**The maximum zone-centre phonon frequency without LO shift of crystals of space group I-4 and the search for a target value**

I wanted to find out which of 12 crystals of space group I-4 had a maximum zone-centre phonon frequency without LO shift of 815.5 cm⁻¹, within 20.0 cm⁻¹. The candidates were calculated one at a time with MACE-MPA-0 in MACE 0.3.16.

Before the search began, the mean atomic mass of each candidate was known. It is given below.

```
candidate,mean atomic mass (u)
Al4Sb2AsP,57.17
Zn2AlPN4,30.59
AgGeBO4,36.47
BaMgZrHfO6,52.73
LiLaZrHfO6,51.16
Li2CdSiS4,35.33
AgSnBO4,43.06
AgSiBO4,30.11
AgPbBO4,55.70
SrZrNbPbO6,57.49
MgZnGe2Sb4,90.25
HfNbGe2O8,45.39
```

The choice was guided by earlier results for crystals of space group I-4, in which a higher mean atomic mass was mostly found together with a lower maximum zone-centre phonon frequency without LO shift.

The first candidate was MgZnGe2Sb4, with a calculated maximum zone-centre phonon frequency without LO shift of 246.0 cm⁻¹. This was too low, so a crystal with a lower mean atomic mass was chosen next: LiLaZrHfO6, whose mean atomic mass was 51.16 u. It gave 781.9 cm⁻¹. A linear estimate from the last two results placed the target at a mean atomic mass of about 48.71 u. The nearest candidate left was HfNbGe2O8 (45.39 u), which gave 680.4 cm⁻¹. Against the rule of thumb, HfNbGe2O8 took the result further from the target. The mean atomic mass was clearly not the only thing that counted, and the search went on. Because the result was too low, the search turned to a lower mean atomic mass. Li2CdSiS4, with a mean atomic mass of 35.33 u, gave 469.9 cm⁻¹. Contrary to the rule of thumb, the result for Li2CdSiS4 was further from the target. So the mean atomic mass was not all that counted, and I carried on with the search. Since the result was below the target, I moved to a lower mean atomic mass and took AgSiBO4 (30.11 u). This gave 1014.7 cm⁻¹. A straight line through the last two results put the target at a mean atomic mass of about 32.02 u. Of the remaining candidates, Zn2AlPN4 came closest, with 30.59 u, and it gave 820.7 cm⁻¹. Zn2AlPN4 met the target with 820.7 cm⁻¹, after six runs.